PBEsol calculations in SIESTA 5.4.2 locate the biaxial strain in the (110) plane that gives HgTe (zinc blende) a mean nearest-neighbour distance of 2.852 Å, within 0.001 Å. We can run calculations only at 0, +0.5, +1 and +1.5 %.

The search begins at 0 %, which gives 2.845 Å. The current result is too low, and stretching a crystal usually moves its atoms apart. The search therefore tries +1 % next and obtains 2.852 Å. This lies within the tolerance around the target of 2.852 Å, so the search stops after two runs.